## Finding the share of Se replaced by Te at which Bi2SeO2 (I4/mmm) has a given distance to the site's neighbours

Find the share of Se replaced by Te for which the distance to the site's neighbours of Bi2SeO2 (I4/mmm) equals 3.5525 Å, within 0.0009 Å. The calculations use PBEsol and run in the unnamed code. Only the following settings can be computed: 0, 7.69, 12.5 and 20 %.

At 12.5 %, the first calculation gives 3.5543 Å. The value is above the target. We do not yet know the direction. A second run at 20 % gives 3.5593 Å. A straight line through the last two runs reaches the target at about 9.8 %. The nearest setting available is 7.69 %. It gives 3.5521 Å. This is within the tolerance, so the search ends.